The task is to find which of 12 crystals of three elements has a formation energy of -1.690 eV/atom, within 0.090 eV/atom. The formation energy is calculated for one candidate at a time with MACE-MPA-0+D3(BJ) in MACE.

The table below gives the known mean atomic mass of every candidate.

```
candidate  structure  mean atomic mass (u)
P2Te2Se         R-3m                 79.22
Sc3TaO7         Cmmm                 38.89
TiZnO3           R3c                 32.25
Ag4I3Cl         P3m1                105.95
In2Ge4O11        P-1                 40.95
Si3SnO8         Immm                 27.58
MgZn3O4           Pm                 35.56
InAgSe2        P-4m2                 95.16
AlAgSe2         P3m1                 73.20
Mg2As2O7        C2/m                 28.22
Sn6Se11S          Cm                 89.61
SnSiO4            P2                 35.13
```

Earlier results for crystals of three elements show that those with a higher mean atomic mass mostly have a higher formation energy. This guides the choice of candidates.

For the first candidate, MgZn3O4, the formation energy comes out as -1.888 eV/atom. With the value too low, the next choice is In2Ge4O11, whose mean atomic mass of 40.95 u is higher. The calculation gives -1.676 eV/atom. The result agrees with the target of -1.690 eV/atom within the tolerance, and this crystal is therefore the one that was sought.